The task is to find the biaxial strain in the (001) plane at which TbRhSi3 (I4mm) has an in-plane stress of -2.716 GPa, to within 0.300 GPa. The calculations use PBE in VASP 6.6.1. Only the following settings are available for runs: -1.5, -0.75, +0.75 and +1.5 %.

Starting at -0.75 %, we find -1.438 GPa.
Our current result is too high. We know that more stretching needs more tensile stress, and this tells us to move to -1.5 %. There the value is -2.791 GPa.
The value falls within the tolerance, so no further runs are needed. In all, the search took two runs.
Between the runs, interpolation puts the exact target of -2.716 GPa at about -1.458 %.